Among 10 crystals that contain indium, a crystal is sought whose effective electron mass equals 0.250 mₑ to within 0.020 mₑ. Candidates are calculated one after the other with LDA in SIESTA 5.4.2.

Values of the minimum direct gap, known from earlier calculations, are tabulated below for all candidates.

| candidate | minimum direct gap (eV) |
|---|---|
| Ga3InSe2S2 (P3m1) | 0.869 |
| Sc3InN4 (Cmmm) | 0.612 |
| Ga4InAs2P3 (R3m) | 0.761 |
| Ga4In4As3P5 (P1) | 0.554 |
| ScInBN3 (P3m1) | 1.480 |
| Zn2Al3InO8 (R-3m) | 3.189 |
| YScInN3 (P3m1) | 1.967 |
| In2IBr (Cm) | 0.741 |
| InBi2SbS6 (R3m) | 0.404 |
| In3BiO6 (R3) | 2.224 |

Among crystals that contain indium, a larger minimum direct gap has mostly gone with a larger effective electron mass in earlier results, and the search makes use of this.

The first crystal calculated is Zn2Al3InO8, with the result 0.316 mₑ. The result lies above the target. Moving to a smaller minimum direct gap, the next candidate is In3BiO6, at 2.224 eV, and it gives 0.769 mₑ. The result for In3BiO6 does not follow the rule of thumb, as it moved away from the target. The minimum direct gap is therefore not all that matters, and the search is continued. Since the value is too high, a candidate with a smaller minimum direct gap follows, namely InBi2SbS6 with 0.404 eV. The calculation gives 0.243 mₑ. This candidate meets the target of 0.250 mₑ: InBi2SbS6 gives 0.243 mₑ. The search required three runs.